In this exercise, the minimum direct gap of 14 crystals of space group I-42m is calculated one candidate at a time, using r2SCAN in VASP, until one comes within 0.100 eV of 0.493 eV.

Earlier calculations have already provided the volume per atom for all the candidates, which are listed here.

```json
[
  {"candidate": "ZnAg2SnS4", "volume per atom (Å³)": 22.876},
  {"candidate": "Li3VO4", "volume per atom (Å³)": 10.499},
  {"candidate": "CdCu2SiSe4", "volume per atom (Å³)": 22.421},
  {"candidate": "Al4CSN2", "volume per atom (Å³)": 12.579},
  {"candidate": "In4SbAsP2", "volume per atom (Å³)": 28.615},
  {"candidate": "BaSrZr2O6", "volume per atom (Å³)": 14.415},
  {"candidate": "LiInCd2Se4", "volume per atom (Å³)": 27.619},
  {"candidate": "ZnAg2SiS4", "volume per atom (Å³)": 20.725},
  {"candidate": "KLaTi2O6", "volume per atom (Å³)": 11.904},
  {"candidate": "Cu2AgPSe4", "volume per atom (Å³)": 21.744},
  {"candidate": "MgAg2SnSe4", "volume per atom (Å³)": 27.367},
  {"candidate": "GaCd2AuS4", "volume per atom (Å³)": 23.249},
  {"candidate": "ZnAg2GeS4", "volume per atom (Å³)": 21.415},
  {"candidate": "Ba6SiGeO10", "volume per atom (Å³)": 16.995}
]
```

For crystals of space group I-42m, previous calculations suggest that as the volume per atom rises, the minimum direct gap tends to fall. We choose the next candidate on that basis.

For ZnAg2GeS4, the first candidate, the calculated minimum direct gap is 0.998 eV. To bring the value down, we pick a crystal with a larger volume per atom: ZnAg2SnS4, at 22.876 Å³. This gives 0.670 eV. The last two results, joined by a straight line, point to a volume per atom near 23.664 Å³. We therefore try GaCd2AuS4 (23.249 Å³), the nearest remaining candidate, and obtain 0.770 eV. This result for GaCd2AuS4 goes against the rule of thumb, moving away from the target. The volume per atom is evidently not the only factor, so the search goes on. To bring the value down, we pick a crystal with a larger volume per atom: MgAg2SnSe4, at 27.367 Å³. This gives 0.445 eV. That matches the target of 0.493 eV within the tolerance, and the search is complete after four runs.